Finding the shear strain between [100] and [001] that gives SiGe5N8 (I-4) a wanted band gap

I ask at which shear strain between [100] and [001] the band gap of SiGe5N8 (I-4) reaches 1.61 eV, within 0.02 eV, and answer it with PBE calculations in the unnamed plane-wave code. Only the settings 0, +2.25, +4.5 and +6.75 % are open to calculation.

The run at +2.25 % comes first and gives 1.87 eV. That is too high, and one run does not show which way to go, so I make a second run at 0 %. It gives 1.95 eV.

Since the last step led away from the target, the next run is at +4.5 %, on the other side. It gives 1.76 eV. From the last two runs, a straight line points to about +8.1 %. At +6.75 %, the nearest available setting, the result is 1.62 eV. The result falls inside the tolerance, and I stop the search at this point.

The following table collects the runs I have described, kept in the order I ran them.

| strain (%) | band gap (eV) |
|---|---|
| 2.25 | 1.87 |
| 0 | 1.95 |
| 4.5 | 1.76 |
| 6.75 | 1.62 |